# The band gap of HfSiC2 (P6_3mc) as a function of biaxial strain in the (0001) plane

At which biaxial strain in the (0001) plane does the band gap of HfSiC2 (P6_3mc) reach 0.720 eV, within 0.030 eV? We answered this with calculations using PBEsol in Quantum ESPRESSO. Calculations are available only at -1.6, -0.8, 0, +0.8 and +1.6 %, so the answer is limited to these settings.

Starting at +0.8 %, we obtain 1.133 eV. Since the value is too high and one run cannot tell which way to go, we checked +1.6 % as well and found 1.273 eV. A linear estimate from the last two runs points to about -1.56 %. We used -1.6 %, as near to this as possible, and found 0.734 eV. This lies within the tolerance around the target of 0.720 eV, so the search ends after three runs.